Solution: a crystal among crystals that contain lanthanum with a set longitudinal speed of sound

We search 10 crystals that contain lanthanum for a longitudinal speed of sound of 5.10 km/s, allowing 0.04 km/s. The candidates are calculated one after another with SevenNet-0, using SevenNet 0.13.0.

Earlier calculations give the mean nearest-neighbour distance of each candidate, as listed in the table below.

| candidate | mean nearest-neighbour distance (Å) |
|---|---|
| LaLuCu2O4 (C2/m) | 1.9491 |
| La3LuO6 (R-3) | 2.2859 |
| La2LuY3O9 (Cm) | 2.2839 |
| La2CuS4 (I4/mmm) | 2.5683 |
| La8TeSe2SO8 (C2/m) | 2.5454 |
| Li3LaAsP (P3m1) | 2.6612 |
| LaGdO3 (P3m1) | 2.3672 |
| La3Si2N3O4 (I-4m2) | 2.1063 |
| La2LuAlO6 (C2/m) | 2.0568 |
| Sr3LaBi2 (Immm) | 3.4239 |

Earlier results for crystals that contain lanthanum show that those with a larger mean nearest-neighbour distance mostly have a lower longitudinal speed of sound. This guides the choice.

We begin with La2CuS4. Its longitudinal speed of sound comes out as 4.90 km/s. The value falls short of the target, which points to a crystal with a smaller mean nearest-neighbour distance. La8TeSe2SO8 has 2.5454 Å, and its calculation gives 4.61 km/s. With La8TeSe2SO8, the value moved away from the target instead of towards it. This shows that the mean nearest-neighbour distance does not settle the matter alone, and the search continues. Since the value is too low, we choose La3LuO6, whose mean nearest-neighbour distance is smaller, at 2.2859 Å. Its result is 5.11 km/s. The search is therefore complete after three runs, and this crystal is the answer.